**Which of the crystals of the CdI2 type has the required c-axis Drude plasma energy**

Among 8 crystals of the CdI2 type, we seek one whose c-axis Drude plasma energy is 4.916 eV, to within 0.200 eV. Each candidate is calculated in turn with PBEsol, using SIESTA.

Earlier calculations provide the volume per atom for every candidate. These values are collected below.

| candidate | volume per atom (Å³) |
|---|---|
| NiTe2 | 22.406 |
| PdTe2 | 24.402 |
| PtTe2 | 24.700 |
| Na2F | 19.492 |
| Ta2C | 13.583 |
| AsTe2 | 27.817 |
| Ag2F | 14.547 |
| Li2F | 11.945 |

For crystals of the CdI2 type, earlier results indicate that the c-axis Drude plasma energy is mostly higher where the volume per atom is larger. The choice of candidate is guided accordingly.

The first candidate is AsTe2. Its c-axis Drude plasma energy comes out as 10.280 eV. This is too high, so a crystal with a smaller volume per atom is taken next: Na2F, with a volume per atom of 19.492 Å³. It gives 0.807 eV. The last two results suggest, on a straight line, a volume per atom of about 23.103 Å³. We therefore calculate NiTe2, whose volume per atom of 22.406 Å³ is the closest remaining, and obtain 5.018 eV. The value is within the tolerance of the target, and this crystal is the one sought.